# Finding a crystal with a target defect formation energy among titanium vacancies

The aim is to find, among 13 titanium vacancies, one with a defect formation energy of 4.56 eV to within 0.10 eV. I compute the defect formation energy for one candidate at a time using r2SCAN in the unnamed code.

From earlier calculations, I have the following values of outward shift of the neighbours for the candidates.

```
candidate   crystal structure                                                                               defect  mean outward shift of neighbours (Å)
TiPdSi2                Pmc2_1                                                         Ti vacancy, cell of 31 atoms                                  -0.1
Ti8C5                    R-3m                                           Ti vacancy (3-fold site), cell of 25 atoms                                   0.1
Ti3Ga                P6_3/mmc                                                         Ti vacancy, cell of 23 atoms                                   0.0
Ti5Ni4P4                 I4/m                                           Ti vacancy (4-fold site), cell of 25 atoms                                   0.0
LuTiSi                 P4/nmm                                                         Ti vacancy, cell of 23 atoms                                   0.0
Ti3CN2                   C2/m                                           Ti vacancy (site 1 of 4), cell of 35 atoms                                   0.1
Ti5Ge3               P6_3/mcm                                           Ti vacancy (8-fold site), cell of 31 atoms                                  -0.1
TiNbSiGe                   Cm                                                         Ti vacancy, cell of 31 atoms                                  -0.1
Hf2Ti2NbN5                R3m                                           Ti vacancy (site 2 of 2), cell of 39 atoms                                   0.1
Ti5SnN6                  C2/m                                           Ti vacancy (site 3 of 3), cell of 23 atoms                                   0.1
Ti3MoSi4                 Pmmm  Ti vacancy (site 1 of 3), −1.5% biaxial strain in the (010) plane, cell of 31 atoms                                   0.0
Ti6CN5                   C2/m                                   Ti vacancy (next to 2 C and 4 N), cell of 23 atoms                                   0.1
Zr2HfTi2N5               C2/m                                                         Ti vacancy, cell of 29 atoms                                   0.1
```

In earlier results for titanium vacancies, candidates with a larger outward shift of the neighbours mostly showed a higher defect formation energy. I choose the next candidate accordingly.

The first candidate is the Ti vacancy in LuTiSi, for which I obtain 2.69 eV. Since the value is too low, the next candidate should have a larger outward shift of the neighbours. I take the Ti vacancy in Ti8C5 (0.1 Å), which yields 4.61 eV. I therefore take this crystal as the one I was looking for, since its result meets the target within the tolerance. In total I made two runs.